For Ga2GeS4 (R-3m), the pressure giving a mean nearest-neighbour distance of 2.4015 Å, within 0.0030 Å, was sought. The runs used LDA in SIESTA 5.4.2. Runs were available for 0, 2, 4 and 8 GPa, and only for these.

The search began at 0 GPa, which gave 2.4514 Å. 4 GPa was run next and gave 2.4242 Å. It lay on the side indicated by physics, since pressure usually brings the atoms closer together and the value so far had been too high.

The straight line through the last two points crossed the target at about 7.3 GPa. At 8 GPa, the nearest setting, the result was 2.4008 Å. The search ended here, since the result was within the tolerance.